This section describes a search for the strain along [110] under uniaxial stress that brings the band gap of CdS (zinc blende) to 2.51 eV, within a tolerance of 0.01 eV. All runs used mBJ in VASP 6.6.1. We did not relax the structures again. They had already been relaxed with HSE06. Runs could be performed only at 0, +1, +2 and +3 %.

The first run, at 0 %, gives 2.60 eV.

Because the first run was made at an extreme setting and its value came out too high, the search can move in one direction only. With +1 %, the result is 2.57 eV.

Fitting a straight line to the last two points gives an estimate of about +3.0 %. The next run is at the nearest available setting, +3 %, and gives 2.51 eV.

With this, the target of 2.51 eV is met within the tolerance, and the search is finished after three runs.